### Searching crystals of space group Pm for a wanted band gap

Goal: find a crystal among 9 crystals of space group Pm with a band gap of 1.6 eV ± 0.1 eV. Each candidate gets its own vdW-DF-cx run in SIESTA. The geometries used here were relaxed with PBE first.

Here is the known mean atomic mass for every candidate:

| candidate | mean atomic mass (u) |
|---|---|
| CoNi5Ir2Si8 | 60 |
| Pt8Si7Ge | 114 |
| ScNbVMo | 71 |
| GaIn2BN4 | 46 |
| AlGaIn8As8P2 | 84 |
| Ti3Co2NiSi2Ge | 50 |
| Si2GeN4 | 26 |
| GaIn2BP4 | 54 |
| HfSn3O8 | 55 |

Past results on crystals of space group Pm point one way. A higher mean atomic mass usually comes with a smaller band gap, and that helps decide what to try. I started with Si2GeN4, which gives a band gap of 3.4 eV. The result is above the target, so the next candidate should have a higher mean atomic mass. CoNi5Ir2Si8 has 60 u and comes out at 0.0 eV. A linear estimate from the two most recent results suggests a mean atomic mass of approximately 44 u. The nearest remaining candidate is GaIn2BN4, with 46 u, which yields 0.5 eV. Nothing found after three runs. The goal was 1.6 eV, and the results point to a mean atomic mass somewhere between 26 u and 46 u. No candidate left to try sits in that range. The nearest value came from GaIn2BN4, with 0.5 eV.